There are 9 films with (010) faces that contain arsenic to choose from. We want an ionisation energy of 4.52 eV, with a tolerance of 0.03 eV. VASP 6.6.1 computes one candidate at a time with PBE. The table gives the mean nearest-neighbour distance for each candidate. These values come from earlier calculations.

\begin{tabular}{lrrr}
\hline
candidate & crystal structure & film & mean nearest-neighbour distance (Å) \\
\hline
In3AsP2(010) & Imm2 & 6.4 Å & 2.5832 \\
As2Te2S(010) & C2/m & 3.9 Å & 2.4953 \\
GaIn2SbAs2(010) & Imm2 & 6.5 Å & 2.6024 \\
AlGaSbAs(010) & Cm & 8.4 Å & 2.5187 \\
GaInSbAs(010) & Pmm2 & 11.0 Å & 2.6408 \\
In3AsPN(010) & Cm & 8.1 Å & 2.3005 \\
Al4AsP3(010) & Cm & 3.9 Å & 2.3200 \\
AlGa3AsP3(010) & Cm & 9.8 Å & 2.3752 \\
GaIn5As6(010) & Cm & 19.4 Å & 2.6001 \\
\hline
\end{tabular}

For films with (010) faces that contain arsenic, mean nearest-neighbour distances and ionisation energies mostly move in opposite directions in earlier results. So a larger mean nearest-neighbour distance points to a lower ionisation energy. The choice follows this rule.

The first calculation is for GaInSbAs(010). It yields 4.42 eV. The value falls short of the target. We pick a smaller mean nearest-neighbour distance. GaIn2SbAs2(010) has 2.6024 Å and yields 4.51 eV. This matches the target of 4.52 eV. The crystal sought is found after two runs.